### Biaxial strain in the (110) plane and the volume per atom of MgZn2O3 (I-4m2)

At which biaxial strain in the (110) plane does the volume per atom of MgZn2O3 (I-4m2) reach 11.77 Å³, within 0.01 Å³? Calculations with r2SCAN in VASP 6.6.1 answer this. Only the settings -1, 0, +1 and +2 % are available for runs.

At 0 %, the first run yields 11.84 Å³.

The current result is too high. Because stretching a crystal usually gives it more volume, the search turned to -1 %, which gave 11.77 Å³. The value falls within the tolerance. The search took two runs in all.